Tuning the lattice parameter c of Mn2InB2 (Cmmm) by share of Mn replaced by V

The share of Mn replaced by V is sought at which the lattice parameter c of Mn2InB2 (Cmmm) comes to 2.8605 Å, to within 0.0100 Å. Runs use PBEsol with VASP 6.6.1. The entries for this crystal cover 0, 25, 50 and 100 % and no other settings.

Starting at 50 %, the run gives 2.9730 Å. Above target, direction unknown: a run at 0 % gives 2.8664 Å. With this run the target of 2.8605 Å is reached within the tolerance, after two runs in all.